## Locating the pressure at which ZrO2 (fluorite) attains a given mean nearest-neighbour distance

The aim was to find the pressure for which ZrO2 (fluorite) has a mean nearest-neighbour distance of 2.2005 Å, to a tolerance of 0.0020 Å. Calculations were carried out with MACE-MPA-0 in MACE. Runs are available at 0, 3, 6, 9 and 12 GPa and at no other settings.

An initial calculation at 0 GPa returned 2.2335 Å.

The value obtained so far was too high. Since pressure usually brings the atoms closer together, the next run used 6 GPa, which gave 2.2153 Å.

The last two results, joined by a straight line, point to about 10.9 GPa. A calculation at the nearest available setting, 12 GPa, gave 2.1993 Å.

The result is within the tolerance, and no further runs were needed. In total the search took three runs.